**Matching a maximum zone-centre phonon frequency without LO shift specification within crystals of four elements**

Using SevenNet 0.13.0 with SevenNet-0, 10 crystals of four elements are screened one at a time for a maximum zone-centre phonon frequency without LO shift of 331.81 cm⁻¹, within 20.00 cm⁻¹. Earlier calculations give the bulk modulus for every candidate, as listed below.

| candidate | structure | bulk modulus (GPa) |
|---|---|---|
| Hf2SiSnO8 | I-4m2 | 195.38 |
| MgAl4CdO8 | F-43m | 176.13 |
| Sr2CuAsO6 | Fm-3m | 118.60 |
| BaNbMnP2 | I-4m2 | 68.12 |
| HfZn2PbO6 | R3 | 140.75 |
| Cs2HgPbBr6 | P4/mmm | 21.43 |
| Nb2VCN2 | P-3m1 | 300.58 |
| NbMo2CN2 | P3m1 | 306.12 |
| TiTaNb2O8 | Pm | 184.44 |
| LuScAl2Se6 | P2_1/c | 56.23 |

Guided by earlier results for crystals of four elements, where a higher bulk modulus mostly came with a higher maximum zone-centre phonon frequency without LO shift, the search picks candidates accordingly.

1. Run 1: Sr2CuAsO6, with 656.18 cm⁻¹.
2. Too high. Moving to a lower bulk modulus, the next candidate is Cs2HgPbBr6 (21.43 GPa), which gives 133.67 cm⁻¹.
3. Linear estimate from the last two results: a bulk modulus of about 58.28 GPa. The closest candidate left is LuScAl2Se6, at 56.23 GPa, which yields 326.25 cm⁻¹.

Target of 331.81 cm⁻¹ met. This crystal is the one the search was after.